## Screening films that contain gallium for a target ionisation energy

The aim is to find which of 9 films that contain gallium has an ionisation energy of 4.6 eV, within 0.1 eV. The ionisation energy is calculated for one candidate at a time with PBE in GPAW 26.7.0. The band gap of each candidate is known from earlier calculations and is listed below.

<table>
<tr><th>candidate</th><th>crystal structure</th><th>film</th><th>band gap (eV)</th></tr>
<tr><td>AlGaIn2Sb4(010)</td><td>Cm</td><td>11.4 Å</td><td>0.6</td></tr>
<tr><td>GaAlN2(100)</td><td>Pmn2_1</td><td>4.8 Å</td><td>1.5</td></tr>
<tr><td>Al3Ga3Bi2SbAs3(010)</td><td>Cm</td><td>19.2 Å</td><td>0.3</td></tr>
<tr><td>Ga5InAs6(010)</td><td>Cm</td><td>18.6 Å</td><td>0.6</td></tr>
<tr><td>GaCuSe2(110)</td><td>I-42d</td><td>10.0 Å</td><td>0.9</td></tr>
<tr><td>Al3Ga2InSb6(100)</td><td>C2</td><td>6.7 Å</td><td>0.4</td></tr>
<tr><td>AlGa3Bi2As2(010)</td><td>Cm</td><td>8.6 Å</td><td>0.8</td></tr>
<tr><td>AlGaIn2As4(010)</td><td>Cm</td><td>10.5 Å</td><td>0.9</td></tr>
<tr><td>Al2GaIn2As5(010)</td><td>Cm</td><td>8.4 Å</td><td>1.2</td></tr>
</table>

To steer the search, the trend from earlier results for films that contain gallium is used. Where the band gap is larger, the ionisation energy is mostly higher as well. GaCuSe2(110) is calculated first and gives 5.2 eV. Above target. Next is Al3Ga3Bi2SbAs3(010), chosen for its smaller band gap (0.3 eV), with the result 4.3 eV. The result is too low, so the next candidate has a larger band gap: AlGaIn2Sb4(010), at 0.6 eV. It gives 4.6 eV. At 4.6 eV, AlGaIn2Sb4(010) reaches the target. In total, three runs were needed.